The strain along [0001] under uniaxial stress at which Co3Cu2 (P-3m1) reaches a given density

Question: at which strain along [0001] under uniaxial stress does the density of Co3Cu2 (P-3m1) reach 9.28 g/cm³, within 0.01 g/cm³? Calculations with PBEsol in VASP 6.6.1 answer it. The calculations can be done at 0, +1.2, +2.4 and +3.6 % and at no other setting.

The search begins at 0 %, with a result of 9.41 g/cm³. Because stretching a crystal usually lowers its density and the current value is too high, the next setting to try is +2.4 %. This yields 9.28 g/cm³. The result is close enough to the target 9.28 g/cm³. No further run is needed.